The target was a mean nearest-neighbour distance of 2.783 Å, within 0.004 Å, for NaSbTeS (Pmm2), to be reached by choosing the pressure. The calculations were done with PBE in the unnamed plane-wave code. Runs were possible only at 0, 2, 4 and 6 GPa.

The search began at 2 GPa, which gave 2.795 Å. The last value was too high. The next setting, 6 GPa, was taken from the side indicated by the fact that pressure usually brings the atoms closer together, and the run gave 2.753 Å. The straight line through the two latest points met the target at about 3.1 GPa. At 4 GPa, the nearest available setting, the result was 2.773 Å. The search ended without a match. Settings 2 GPa and 4 GPa are neighbours, and their results bracketed 2.783 Å, yet both fell outside the tolerance. 4 GPa came closest at 2.773 Å, and linear interpolation placed the target near 3.1 GPa.